The aim is a band gap of 0.833 eV for SnO2 (Pbcn), within 0.030 eV, by changing the biaxial strain in the (010) plane. Each setting was calculated with LDA, using SIESTA. Keep in mind that we can only run the calculations at -2, -1, 0, +1 and +2 %, so the answer has to be one of those settings.

I started at 0 %, which gives 1.017 eV. That is too high, and one run alone does not tell which way to go, so the second run is at +1 %. It gives 0.894 eV. That step went the right way but not far enough, so the next run is at +2 %, further on. It gives 0.752 eV. Between +1 % and +2 % there is no setting left to try, and neither result is within the tolerance of the target. The target, 0.833 eV, lies between them. The nearest result is that of +1 %, 0.894 eV, and a linear interpolation puts the crossing at about +1.4 %.

Below are all the runs described above, listed in the order I made them.

\begin{tabular}{lr}
\hline
strain (\%) & band gap (eV) \\
\hline
0 & 1.017 \\
1 & 0.894 \\
2 & 0.752 \\
\hline
\end{tabular}